This section searches for the biaxial strain in the (0001) plane that brings the density of HfTiS4 (P-3m1) to 4.86 g/cm³, within 0.02 g/cm³. All runs use PBE+D3(BJ) in VASP. We can only run the calculations at -2, -1, 0, +1 and +2 %.

The first run, at 0 %, gives 4.94 g/cm³.

The current value is too high, and stretching a crystal usually lowers its density. The next setting is therefore +2 %. It returns 4.79 g/cm³.

A linear estimate from the last two points puts the target at about +1.1 %. The closest setting available is +1 %, and it yields 4.86 g/cm³.

This lies within the tolerance of the target, so the search ends after three runs.

The following table summarises each run of this search in the order it takes place.

```
strain (%),density (g/cm³)
0,4.94
2,4.79
1,4.86
```